The task is to locate the strain along [1-100] under uniaxial stress for which the volume per atom of AlGaSbAs (P3m1) equals 26.61 Å³, with a tolerance of 0.03 Å³. All runs use PET-MAD-S 1.6 in UPET. Runs can be carried out at 0, +1.2, +2.4 and +3.6 %, and at no other settings.

Starting at +2.4 %, the calculation returns 26.50 Å³. It is known that stretching a crystal usually gives it more volume. With the current value too low, the search therefore continues at +3.6 %, where the result is 26.67 Å³. The target 26.61 Å³ falls between the results for +2.4 % and +3.6 %, which are adjacent settings. Both miss the tolerance. Closest: +3.6 %, at 26.67 Å³. A straight line between the two results crosses the target near +3.2 %.